Let's find which biaxial strain in the (001) plane brings the strain normal to the plane of Cu5AgSn2 (Pmm2) to −1.62 %, within 0.20 %. The calculations use r2SCAN in the unnamed code. Runs exist for -1.6, -0.8, +0.8 and +1.6 %. Those are the only settings we can pick from.

We start at +0.8 % and get −0.88 %. The value so far is too high. We know that a crystal that is stretched in a plane usually gets thinner across it, so the next setting should lie on the side that corrects this. That points to +1.6 %, which gives −1.75 %. This is close enough to the target of −1.62 %, and we can stop.